Among 13 crystals of space group I4/mmm that contain oxygen, we look for one whose Young's modulus comes to 144.8 GPa, allowing 4.0 GPa either way. We calculate the Young's modulus with PBE in VASP, one crystal at a time.

The following table gives one value per candidate: its formation energy, as found in earlier calculations.

```
candidate  formation energy (eV/atom)
Sc2TeO2                       -2.7375
Na2NiO2                       -1.1424
Sr4Bi2O                       -1.4856
Ba2SnO4                       -2.3298
Sr4As2O                       -1.6111
Sr4Sb2O                       -1.5804
Mg5Zn2O7                      -2.3215
Sr4P2O                        -1.5515
Ba2ZrO4                       -3.0870
Ba2HfO4                       -3.1483
Bi2TeO2                       -0.9011
LiAgO                         -1.0589
Zr2N2O                        -2.1606
```

Among crystals of space group I4/mmm that contain oxygen, a higher formation energy mostly goes together with a lower Young's modulus, as earlier results show. This gives us a useful hint for choosing the next candidate. We begin the search with Sr4As2O. The result is 78.4 GPa. Since the value is too low, a crystal with a lower formation energy is chosen next. This is Ba2SnO4, with -2.3298 eV/atom, and it gives 130.4 GPa. Too low, so next comes Sc2TeO2 with a lower formation energy of -2.7375 eV/atom, giving 108.3 GPa. Here the rule of thumb fails: Sc2TeO2 takes us away from the target. The formation energy is a useful guide, but not the only thing that counts. We go on to the next step. Since the value is too low, a crystal with a lower formation energy is chosen next. This is Ba2HfO4, with -3.1483 eV/atom, and it gives 151.6 GPa. A straight line through the last two results puts the target at a formation energy of about -3.0838 eV/atom. Of the candidates left, Ba2ZrO4 comes nearest, with -3.0870 eV/atom, and it gives 144.3 GPa. This lies close enough to 144.8 GPa, so the search ends with this crystal after five runs.